Using VASP 6.6.1 with PBEsol, we search for the pressure at which the change in volume per atom of PdPtTe2 (P-3m1) comes to -0.745 % within 0.100 %. Runs can be carried out at 1, 2, 3 and 4 GPa but not in between or beyond these settings.

We start at 2 GPa, which gives -1.533 %. This is too low, and a single run does not show which way to go, so a second run follows at 4 GPa. It gives -2.931 %. A straight line through the last two runs reaches the target at about 0.9 GPa. The nearest available setting is 1 GPa, which gives -0.784 %. With the result inside the tolerance around the target of -0.745 %, the search is complete.